# Finding the pressure that gives ScAgC2 (P4/nmm) a chosen volume per atom

For ScAgC2 (P4/nmm), the question is at which pressure the volume per atom reaches 12.585 Å³, within 0.030 Å³. Calculations with PBE in VASP answer it one run at a time. Only the following settings can be computed: 0, 2, 4 and 6 GPa.

The search opens at 0 GPa, with a result of 12.988 Å³. It is known that pressure lowers the volume per atom. Because the result obtained so far is too high, the next run uses 2 GPa, and it yields 12.778 Å³. A straight line through the last two runs reaches the target at about 3.8 GPa. The nearest available setting is 4 GPa, which gives 12.589 Å³. This result is within the tolerance, which brings the search to an end.